Calculations with PBEsol in the unnamed plane-wave code are made for one candidate after another, to find which of 15 crystals that contain lanthanum has a Young's modulus of 46 GPa within 5 GPa.

Values of formation energy from prior calculations are available for all candidates:

| candidate | structure | formation energy (eV/atom) |
|---|---|---|
| LaLu | WC type | 0.0848 |
| LaY2H6F3 | R-3m | -1.6832 |
| LaPt2 | cubic Laves | -1.0730 |
| NaLaTi2O6 | P4/mmm | -3.1299 |
| La4TeSO4 | Cmmm | -3.0719 |
| La2YH6F3 | R-3m | -1.6637 |
| LaRh2 | cubic Laves | -0.6698 |
| LaZn | CsCl type | -0.2755 |
| La3InO | Pm-3m | -1.4868 |
| La3SnO | Pm-3m | -1.6029 |
| La2HSeSF | P-6m2 | -2.3424 |
| LaSc7 | P-6m2 | 0.0421 |
| La6MgAl | P4/mmm | -0.1096 |
| LaTaO4 | Cmc2_1 | -3.2927 |
| La2Ag17 | R-3m | -0.0918 |

Earlier results for crystals that contain lanthanum show that those with a higher formation energy mostly have a lower Young's modulus. This guides the choice of candidates.

The first candidate is La3SnO, whose Young's modulus comes out as 101 GPa.

Since the result is too high, LaRh2 is chosen next for its higher formation energy of -0.6698 eV/atom. The result is 138 GPa.

Contrary to expectation, the result for LaRh2 moved away from the target. This shows that the formation energy alone is not decisive. The search proceeds. As the value is above the target, LaSc7 is tried next, having a higher formation energy (0.0421 eV/atom). It yields 70 GPa.

As the value is above the target, LaLu is tried next, having a higher formation energy (0.0848 eV/atom). It yields 45 GPa.

This crystal fulfils the requirement. No further candidates are examined.